### Finding a crystal with a given elastic constant C12 among crystals that contain cadmium

The task is to find, among 14 crystals that contain cadmium, a crystal whose elastic constant C12 is 61.0 GPa within 4.0 GPa. We use MACE-MPA-0 in MACE 0.3.16 and calculate one candidate after the other.

From earlier calculations we already know the mean nearest-neighbour distance of every candidate. Here they are:

```
candidate           mean nearest-neighbour distance (Å)
ZrCdO3 (R-3)                                     2.1159
MgIn4CdO8 (F-43m)                                2.1562
Cd4SiSnO8 (F-43m)                                1.9628
CdGeP2 (I-42d)                                   2.4196
MgAl4CdO8 (F-43m)                                1.9559
Ca8ZnCdO10 (R-3m)                                2.3780
CaZn5CdFe5 (P3m1)                                2.5695
MgCd4O5 (I-4)                                    2.1076
Be2Cd2TeS3 (P3m1)                                2.2999
TbGaCd2 (Heusler)                                3.0929
Cd2Pb3Te4Se (R-3m)                               3.1121
Sc4ZnCdO8 (F-43m)                                2.0971
CdSnSb2 (I-42d)                                  2.8566
ZnCd2N2 (I4/mmm)                                 2.0828
```

For crystals that contain cadmium, a larger mean nearest-neighbour distance mostly goes with a lower elastic constant C12, according to earlier results. This helps us decide which candidate to try.

1. For MgAl4CdO8, our first candidate, the calculation gives 148.4 GPa.
2. That is too high, so the next candidate should have a larger mean nearest-neighbour distance: CdSnSb2, with 2.8566 Å. It gives 35.8 GPa.
3. Drawing a straight line through the last two points, we expect the target at a mean nearest-neighbour distance of about 2.6550 Å. We pick CaZn5CdFe5, whose mean nearest-neighbour distance of 2.5695 Å is nearest, and get 50.9 GPa.
4. From a linear estimate based on the last two runs, the target should lie at a mean nearest-neighbour distance near 2.3775 Å. The closest candidate left is Ca8ZnCdO10, with 2.3780 Å. Its result is 81.1 GPa.
5. Fitting a straight line through the last two results, the target lies near a mean nearest-neighbour distance of 2.5055 Å. So we try CdGeP2, with a mean nearest-neighbour distance of 2.4196 Å, and obtain 62.9 GPa.

That meets the target of 61.0 GPa within the tolerance, so this is the crystal we wanted.